This search uses r2SCAN in the unnamed plane-wave code to calculate the maximum zone-centre phonon frequency without LO shift of 9 crystals of space group P6_3/m, one at a time, until one comes to 1073.5 cm⁻¹ within 30.0 cm⁻¹.

Earlier calculations already give the volume per atom of each candidate:

```json
[
  {"candidate": "Si3Sb4", "volume per atom (Å³)": 32.354},
  {"candidate": "InMo3Te3", "volume per atom (Å³)": 26.224},
  {"candidate": "Ge3Sb4", "volume per atom (Å³)": 33.908},
  {"candidate": "Ge3N4", "volume per atom (Å³)": 12.328},
  {"candidate": "AcCl3", "volume per atom (Å³)": 29.388},
  {"candidate": "Ge3As4", "volume per atom (Å³)": 26.972},
  {"candidate": "AcI3", "volume per atom (Å³)": 43.236},
  {"candidate": "Si3N4", "volume per atom (Å³)": 10.397},
  {"candidate": "Ge3P4", "volume per atom (Å³)": 23.606}
]
```

Among crystals of space group P6_3/m, a larger volume per atom has mostly gone with a lower maximum zone-centre phonon frequency without LO shift in earlier results. That is used here to pick candidates.

1. The first candidate is Ge3N4, with a maximum zone-centre phonon frequency without LO shift of 916.5 cm⁻¹.
2. Below target. Next is Si3N4, chosen for its smaller volume per atom (10.397 Å³), and it gives 1068.6 cm⁻¹.

That is a match, which ends the search after two runs.